The strain along [010] under uniaxial stress at which Pd2Pt4Si2Ge (Immm) reaches a target density

Runs with r2SCAN in VASP are used to determine the strain along [010] under uniaxial stress at which Pd2Pt4Si2Ge (Immm) has a density of 13.05 g/cm³, within 0.01 g/cm³. The settings open to calculation are limited to -1.5, 0, +1.5 and +3 %.

Starting at 0 %, the result is 13.09 g/cm³. At this stage the result is too high. It is known that stretching a crystal usually lowers its density, so the search moved to +3 %, which gave 13.02 g/cm³. On a linear estimate from the two latest runs, the target lies near +1.7 %. The nearest setting is +1.5 %, giving 13.05 g/cm³. This meets the target within the tolerance, so the search is complete after three runs.

Below is the full set of runs, listed in the order performed.

<table>
<tr><th>strain (%)</th><th>density (g/cm³)</th></tr>
<tr><td>0</td><td>13.09</td></tr>
<tr><td>3</td><td>13.02</td></tr>
<tr><td>1.5</td><td>13.05</td></tr>
</table>